We want the biaxial strain in the (110) plane at which Mn2InAu (P4/mmm) has an in-plane stress of −2.20 GPa. A tolerance of 0.40 GPa is allowed. The runs use PBE in VASP 6.6.1. Only -2, -1, +1 and +2 % can be used as settings.

First run: −2 %. Result: −4.32 GPa. The value so far is too low. Since more stretching needs more tensile stress, the next setting is +1 %. It gives 1.69 GPa. A straight line through the last two runs reaches the target at about −0.9 %. The nearest available setting is −1 %. It gives −1.99 GPa. The tolerance is met, and no further run is needed.